At which biaxial strain in its plane does the electron affinity of Bi3SbTe6 (single layer) reach 4.502 eV, within 0.010 eV? We answer this with PBEsol calculations in GPAW 26.7.0. For this question, the workflow performs runs at 0, +0.5, +1 and +2 % and at no intermediate setting.

At 0 %, the first calculation yields 4.422 eV. The first run uses a setting at the end of the available range and gives a value that is too low. Only settings on one side remain, so the next run uses +0.5 %, which gives 4.498 eV. The result matches the target of 4.502 eV within the tolerance, and the search stops after two runs.